Which of 13 silicon-doped crystals has a maximum gap near the Fermi level of 4.121 eV, within 0.100 eV? Candidates were calculated one after another with PBEsol in VASP. For each candidate, the table below lists the distance to the site's neighbours from earlier calculations.

```
candidate   crystal structure                      defect  mean distance to neighbours (Å)
Al2GaAs2P                P3m1  Si-doped, cell of 24 atoms                             2.43
AlGa3P4                   R3m  Si-doped, cell of 32 atoms                             2.30
Y2ScInN4                I-4m2  Si-doped, cell of 32 atoms                             2.21
B3AsP2                   Pmm2  Si-doped, cell of 24 atoms                             2.22
AlGa2Sb2As               Imm2  Si-doped, cell of 30 atoms                             2.55
ZrHf3O8                 I-42m  Si-doped, cell of 24 atoms                             1.69
Al2InAsP2                P3m1  Si-doped, cell of 24 atoms                             2.42
ScAlO3                    R32  Si-doped, cell of 40 atoms                             1.84
Al2GaN3                Cmc2_1  Si-doped, cell of 24 atoms                             1.78
K2Sb4S7                  C2/c  Si-doped, cell of 26 atoms                             2.14
MgIn2S4              I4_1/amd  Si-doped, cell of 28 atoms                             2.40
Mg2GeSnO6                  R3  Si-doped, cell of 40 atoms                             1.83
Ga5As4P                   R3m  Si-doped, cell of 40 atoms                             2.38
```

The choice of the next candidate was based on earlier results for silicon-doped crystals, in which a larger distance to the site's neighbours mostly accompanies a smaller maximum gap near the Fermi level.

1. For Si-doped B3AsP2, the first candidate, the calculated maximum gap near the Fermi level is 0.721 eV.
2. Being too low, the value calls for a smaller distance to the site's neighbours. For Si-doped ZrHf3O8, with 1.69 Å, the result is 4.106 eV.

No other candidates were needed, because this crystal meets the target of 4.121 eV within the tolerance.